Goal: find among 10 crystals that contain titanium a crystal whose formation energy is −0.70 eV/atom, within 0.10 eV/atom. Each candidate was calculated separately with PBE in VASP 6.6.1.

From earlier calculations we had the following values of volume per atom for the candidates.

\begin{tabular}{lrr}
\hline
candidate & structure & volume per atom (Å³) \\
\hline
TiNbV2O8 & Cmm2 & 10.7 \\
Hf2TiSnO8 & P2 & 13.6 \\
BaCaTiNbO6 & P4mm & 13.0 \\
Ti2P4Se & P-6m2 & 22.9 \\
Ti2Tl2AsPSe10 & Cm & 30.6 \\
TiNbCo2Si2 & P2\_1/m & 13.2 \\
TiNiGe & P4/nmm & 14.3 \\
Ti2V2NiSi3 & Pm & 14.0 \\
TiWSe2 & P-3m1 & 16.9 \\
Zr2TiSiO8 & P-4m2 & 10.7 \\
\hline
\end{tabular}

Earlier results for crystals that contain titanium showed that those with a larger volume per atom mostly have a higher formation energy. This guided the choice of candidates.

1. For TiNbV2O8, the first candidate, the result was −2.62 eV/atom.
2. Since the result was too low, we chose TiWSe2, with a larger volume per atom (16.9 Å³). Its result was −0.27 eV/atom.
3. Joining the last two results by a straight line gave a volume per atom of about 15.8 Å³. We took TiNiGe, the nearest remaining candidate at 14.3 Å³, and got −0.63 eV/atom.

It was within the tolerance, so this crystal was the one sought and the search stopped.